At which biaxial strain in the (010) plane does the volume per atom of SiGe4 (Imma) reach 21.72 Å³, within 0.05 Å³? I answer this with Tersoff calculations in LAMMPS. Available settings: -3, -2, -1 and 0 %. Calculations at other settings are not possible.

Run one, at 0 %: 22.07 Å³.
Result so far: too high. It is known that stretching a crystal usually gives it more volume, which points to -1 %. That run gives 21.73 Å³.
This result lies within the tolerance of the target, and I stop after two runs.